In this part I wanted to find out which of 12 crystals that contain aluminium has a density of 5.145 g/cm³, within 0.100 g/cm³. I calculated the density for one candidate at a time with PBEsol in VASP.

The table below lists the mean atomic mass of each candidate, which was already known.

| candidate | mean atomic mass (u) |
|---|---|
| MgZnAl4O8 (F-43m) | 23 |
| Al2BSb3 (P3m1) | 72 |
| AlGaIn2AsN3 (Amm2) | 55 |
| Al2Ga3InSb3As3 (P1) | 81 |
| AlGa2InBi2As2 (Pm) | 106 |
| TaAl12 (Im-3) | 39 |
| AlGaNiPd (P4mm) | 65 |
| Al5As3P2 (I-4m2) | 42 |
| Al5Sb2P3 (I-4m2) | 47 |
| YbYAl2O6 (P-3m1) | 41 |
| Cr2Al (I4/mmm) | 44 |
| Al6GaBN8 (F-43m) | 22 |

Since earlier results for crystals that contain aluminium show that a higher mean atomic mass mostly means a higher density, I used the mean atomic mass to decide where to look next.

1. My first calculation was for Al5Sb2P3, with a result of 3.305 g/cm³.
2. This was too low, so I chose a crystal with a higher mean atomic mass next: Al2BSb3, whose mean atomic mass is 72 u. It gave 4.668 g/cm³.
3. From a linear estimate based on the last two results, the target should lie near a mean atomic mass of 81 u. The closest remaining candidate was Al2Ga3InSb3As3, at 81 u, which gave 5.032 g/cm³.
4. Because the result was too low, I looked for a higher mean atomic mass and chose AlGa2InBi2As2 at 106 u. I got 6.214 g/cm³.

In the end, the search gave no crystal in the range I needed. My results and the search rule placed the wanted mean atomic mass between 81 u and 106 u, and none of the candidates still open to me has a value there. The nearest result I obtained belongs to Al2Ga3InSb3As3, with 5.032 g/cm³.